For Al2In (CdI2 type), the question is which share of In replaced by Pb yields a density of 4.59 g/cm³ within 0.09 g/cm³. Calculations with PBE, carried out in VASP, provide the answer. Calculations are available only at the following settings: 0, 25, 50, 75 and 100 %.

Starting at 50 %, the result is 5.47 g/cm³. This is too high, and a single run does not show which way to go, so a second run is made at 100 %. It gives 6.31 g/cm³. The direction of that step was wrong. Trying 25 % on the other side instead, the result is 5.04 g/cm³. The direction was correct, though the step was not large enough. At 0 %, further on, the value is 4.59 g/cm³. With the result now inside the tolerance, the search ends. It required four runs in all.